Calculations at the GFN1-xTB level in tblite are used here to find at which share of Ge replaced by Si the lattice parameter c of Ge3Sn (P3m1) equals 6.8893 Å, within 0.0007 Å. For now, the runs are limited to the settings 0, 11.1, 55.6 and 100 %.

The search begins at 11.1 %, which gives 6.8870 Å. As the value is below the target and the direction is not yet known, a run at 55.6 % follows. The result is 6.8309 Å. Going the other way instead, the run at 0 % gives 6.8888 Å. Here the result falls within the tolerance around the target 6.8893 Å, and the search ends.